At which strain along [010] under uniaxial stress does the volume per atom of MgCd7Te5Se3 (Cm) come to 31.58 Å³, within 0.01 Å³? This is determined with PET-OMAD-S in UPET. No settings other than -0.5, 0, +0.5 and +1 % were considered in the runs.

A first run at +0.5 % gives 31.67 Å³.

So far the value is too high. -0.5 % is tried next, since stretching a crystal usually gives it more volume. It gives 31.58 Å³.

The target is thus met within the tolerance after two runs.